On the choice of biaxial strain in the (11-20) plane that gives Ti3Co7Mo3 (R3m) a desired density

We ask what biaxial strain in the (11-20) plane brings the density of Ti3Co7Mo3 (R3m) to 8.48 g/cm³, allowing a deviation of 0.02 g/cm³. The answer is sought through calculations with r2SCAN in the unnamed code. Runs are possible at no settings other than -1.5, -0.75, 0, +0.75 and +1.5 %, so the question can be answered only to within the spacing of this set.

Starting at -1.5 %, one obtains 8.81 g/cm³.

It is known that stretching a crystal usually lowers its density. With the current value too high, this fixes the side on which the search must continue, and the run with 0 % returned 8.64 g/cm³.

Drawing a straight line through the last two points, one expects the target near +1.41 %. The run at +1.5 %, the nearest setting to this, yields 8.48 g/cm³.

The value is within the tolerance, so the search stops at this point.